For Si3N4 (P31c), we look for the strain along [0001] under uniaxial stress that gives a band gap of 4.52 eV (within 0.02 eV). Calculations with PBE in GPAW 26.7.0 will tell us. Runs are possible at -2.4, -1.2, 0, +1.2 and +2.4 %, and at no other setting.

We begin with a run at +2.4 %. It returns 4.83 eV.
We started at the extreme setting. The value was too high. So we can only move in one direction, and 0 % comes next. It gives 4.66 eV.
From a straight line through the last two results, we expect the target near -2.0 %. The nearest setting on offer is -2.4 %. There we get 4.35 eV.
A linear estimate gives about -1.1 %. We pick -1.2 %, the closest available setting. The run gives 4.51 eV.
The result lies within the tolerance. The search is over after four runs.